The aim here is a band gap of 4.23 eV for TiSi2O6 (C2), to within 0.01 eV, by adjusting the biaxial strain in the (001) plane. Each trial is a calculation with PBE in Quantum ESPRESSO 7.5. The calculations can only be carried out at a fixed set of settings, namely -3, -2, -1 and 0 %.

Starting at 0 %, the calculation returns 4.20 eV.

The first run already used a setting at one end of the available range, and its result came out too low. That leaves only settings on one side to try, so the next run uses -2 %. It gives 4.27 eV.

If the result changed in a straight line, the target would lie at about -0.9 %. The run at -1 %, the nearest available setting, gives 4.23 eV.

The target of 4.23 eV has now been reached closely enough, and the search finishes after three runs.